**Screening crystals that contain gallium for a target maximum zone-centre phonon frequency without LO shift**

Among 11 crystals that contain gallium, a crystal is sought whose maximum zone-centre phonon frequency without LO shift lies within 20.0 cm⁻¹ of 254.4 cm⁻¹. The maximum zone-centre phonon frequency without LO shift is obtained candidate by candidate from PBEsol calculations in the unnamed plane-wave code. The mean atomic mass of each candidate is already known and is listed in the following table.

```
candidate	structure	mean atomic mass (u)
Y3ScGa2N6	Cm	44.60
Al3Ga2InN6	Pm	34.94
ScGa2B3N6	Cm	25.07
Al3Ga3SbAs5	P3m1	65.54
Ta2GaC	R3m	110.91
Ga4SbAsP2	R3m	67.19
GaInSbP	P3m1	84.32
Sc2AlGa	P4/mmm	46.65
BaGa2	P6/mmm	92.26
Ga3SbAs2	I-4m2	80.13
Sc4Ga3N7	C2/m	34.79
```

The choice among the candidates draws on earlier results for crystals that contain gallium, in which those with a higher mean atomic mass mostly have a lower maximum zone-centre phonon frequency without LO shift.

1. The first candidate is Ga4SbAsP2, whose maximum zone-centre phonon frequency without LO shift comes out as 350.1 cm⁻¹.
2. The last result is too high, so a crystal with a higher mean atomic mass was taken next: Ga3SbAs2, with a mean atomic mass of 80.13 u. It gave 248.6 cm⁻¹.

This identifies the crystal sought, and no further candidates need to be examined.